Searching crystals of two elements for a crystal with a chosen maximum zone-centre phonon frequency without LO shift

Among 15 crystals of two elements, the search looks for one whose maximum zone-centre phonon frequency without LO shift comes to 394 cm⁻¹, give or take 10 cm⁻¹, calculating candidates one by one with MACE-MPA-0 in MACE 0.3.16.

What is known beforehand is the mean atomic mass of each crystal, listed in the table below.

| candidate | mean atomic mass (u) |
|---|---|
| FeAu3 (C2/m) | 162 |
| MnRh (CsCl type) | 79 |
| NiW3 (Cu3Au type) | 153 |
| Co3Pt (Cu3Au type) | 93 |
| Cd3As2 (Ia-3) | 97 |
| SiGe (P-6m2) | 50 |
| Au2Pt (Immm) | 196 |
| NbW (Cmme) | 138 |
| PtRu2 (Immm) | 132 |
| SnO2 (rutile) | 50 |
| FeRu (P4/nmm) | 78 |
| CuIr2 (I4/mmm) | 149 |
| Cr3Re7 (P3m1) | 146 |
| PtRu5 (P-6m2) | 117 |
| HfNb3 (P2/m) | 114 |

For crystals of two elements, previous calculations show that those with a higher mean atomic mass usually have a lower maximum zone-centre phonon frequency without LO shift, and the search makes use of this trend.

To start with, NiW3 is calculated and gives 155 cm⁻¹. Being too low, the result points towards a lower mean atomic mass, so MnRh is tried next. Its mean atomic mass is 79 u, and it yields 197 cm⁻¹. The result falls short, which calls for a crystal with a lower mean atomic mass. The choice falls on SiGe, at 50 u, and the calculation gives 394 cm⁻¹. With that, the target of 394 cm⁻¹ is met within the tolerance, and the search has found its crystal after three runs.